The aim is to find the biaxial strain in the (0001) plane at which ZnSe (wurtzite) has a band gap of 1.302 eV, within 0.001 eV. The band gap is calculated with PBEsol in GPAW. The available settings are limited to -1, 0, +1 and +2 %.

A first calculation at 0 % gives 1.299 eV. This lies below the target, and the direction is not yet known. The second run, at +2 %, gives 1.186 eV. The wrong direction was taken. At −1 %, on the other side, the value is 1.302 eV. This meets the target of 1.302 eV within the tolerance, and no further runs are needed.

All runs from this section are summarized below in chronological order.

```
strain (%)  band gap (eV)
0                   1.299
2                   1.186
−1                  1.302
```